Target: a minimum direct gap of 4.212 eV for LuTa2InO8 (P2), within 0.009 eV. To get there, the biaxial strain in the (001) plane is changed and each run is calculated in the unnamed code with r2SCAN. Runs can be done only at -1.5, 0, +1.5 and +3 %.

At +1.5 % the result is 4.290 eV. Too high so far, and one run does not show which way to go. A second run at -1.5 % gives 4.378 eV. Straight-line estimate: +4.2 %. The run at +3 %, nearest to it, yields 4.206 eV. Close enough to 4.212 eV. Stopped after three runs.